Which shear strain between [001] and [110] brings the band gap of MgTe (zinc blende) to 4.66 eV, within 0.02 eV? mTASK calculations in VASP are made at several settings to find out. Before these calculations, all structures had been relaxed with r2SCAN. Runs are available only at 0, +2.25, +4.5 and +6.75 %.

The first run, at 0 %, gives 4.87 eV. With the extreme setting, the first result was too high. The search therefore continued on the one remaining side with +4.5 %, which gave 4.67 eV. The value is close enough to the target, so no further run is needed. The search took two runs.